### Which strain along [001] under uniaxial stress brings GeSnO4 (Cmmm) to the wanted maximum zone-centre phonon frequency without LO shift

Here is how I looked for the strain along [001] under uniaxial stress that brings the maximum zone-centre phonon frequency without LO shift of GeSnO4 (Cmmm) to 925.59 cm⁻¹, within 0.70 cm⁻¹. All runs used rigid-ion Morse in LAMMPS. For the setting itself, the options are limited to -3, -1.5, 0, +1.5 and +3 %.

The first run, at +1.5 %, gave 913.84 cm⁻¹. The value was below the target, so I added a run at +3 % to see the direction. That gave 910.87 cm⁻¹.

The last two runs, joined by a straight line, point to roughly -4.4 %. I used -3 %, the closest available, and it gave 925.78 cm⁻¹. That was close enough, so the search ended after three runs.